## Locating the thickness of a film with (100) faces that sets the electron affinity of AlCuO2 (Pna2_1)

The aim was to find the thickness of a film with (100) faces that brings the electron affinity of AlCuO2 (Pna2_1) to 3.99 eV, within 0.02 eV. The calculations used PBEsol in VASP. No setting other than 5.2, 7.8, 10.4 and 13 Å is accessible to the calculations.

We started at 5.2 Å and obtained 3.76 eV.

Starting at the limit of the range, the first run gave too low a value. The remaining settings all lie on one side of it. Of these, 7.8 Å comes next. Its run gives 3.98 eV. This lies within the tolerance of the target value. No further runs are needed.